## Target volume per atom within a group of crystals of two elements

Question: which of 12 crystals of two elements has a volume per atom of 26.6 Å³, within 0.6 Å³? The volume per atom is calculated with rVV10 in VASP, one candidate at a time.

Candidates and their known mean atomic mass:

```
candidate,mean atomic mass (u)
ZnO (P4/mmm),40.69
ReTe2 (CdI2 type),147.14
NiCl2 (P4/mmm),43.20
NbTe2 (R3m),116.04
PtSe2 (CdI2 type),117.67
SnS2 (CdI2 type),60.94
HfSe2 (CdI2 type),112.14
MoO3 (Cmcm),35.99
AlGa (P4/mmm),48.35
Cr3Pt (P6_3/mmc),87.77
TaNb (CsCl type),136.93
SnO2 (I4_1/amd),50.24
```

The choice follows a trend seen in earlier results for crystals of two elements. There, a higher mean atomic mass mostly means a larger volume per atom.

PtSe2 is calculated first. It gives 21.9 Å³.

Too low. Next is a crystal with a higher mean atomic mass, ReTe2 at 147.14 u. Result: 26.9 Å³.

That matches 26.6 Å³. Search done after two runs.